### PtRh (P4/mmm): control of the volume per atom by variation of the biaxial strain in the (110) plane

Calculations with CHGNet 0.3.0, performed in the chgnet package, are used to find the biaxial strain in the (110) plane that brings the volume per atom of PtRh (P4/mmm) to 14.869 Å³ within 0.010 Å³. The settings accessible to the calculations are restricted to -1.6, -0.8, 0, +0.8 and +1.6 %.

The initial run is performed at 0 % and gives 14.942 Å³. Because stretching a crystal usually gives it more volume, and the current value is too high, the search was moved to -1.6 %. There, 14.863 Å³ was obtained. Since the deviation from 14.869 Å³ is within the tolerance, this setting was accepted and the search was terminated after two runs. An interpolation between the runs places the exact value of 14.869 Å³ at about -1.478 %.